### Search among crystals that contain yttrium for a target maximum zone-centre phonon frequency without LO shift

The question is which of 12 crystals that contain yttrium has a maximum zone-centre phonon frequency without LO shift of 650 cm⁻¹, within 30 cm⁻¹. The maximum zone-centre phonon frequency without LO shift is calculated for one candidate at a time with SevenNet-l3i5 in SevenNet. Known values of mean atomic mass for all candidates are given in the following table.

```
candidate  structure  mean atomic mass (u)
LaYCu2Sb4       P4mm                 105.2
KYF4            R-3m                  34.0
YSb        rock salt                 105.3
Y4PClO4         C2/m                  48.6
Ba2YNbO6      P4/mmm                  55.2
LaYSc2O6        P3m1                  41.4
Y2ZnPt        P4/mmm                 109.6
LaYAl2O6       I-42m                  37.8
Y4SiO8          C2/m                  39.4
YScAl2O6      P2_1/c                  28.4
YAlGa4N6          Cm                  39.9
YAlGa2O6          R3                  35.1
```

Among crystals that contain yttrium, a higher mean atomic mass has mostly been found together with a lower maximum zone-centre phonon frequency without LO shift in earlier results. The choice of the next candidate was guided by this.

1. A first calculation for YSb yields 121 cm⁻¹.
2. The value lies below the target, and a candidate with a lower mean atomic mass is taken: LaYSc2O6 (41.4 u), which gives 619 cm⁻¹.
3. Fitting a straight line to the last two results gives a mean atomic mass of about 37.4 u. So LaYAl2O6 is next, at 37.8 u. Its result is 722 cm⁻¹.
4. The result is above the target. YAlGa4N6, whose mean atomic mass is higher (39.9 u), is calculated next, and 666 cm⁻¹ is obtained.

The target of 650 cm⁻¹ is met within the tolerance, so this crystal is the one that was looked for.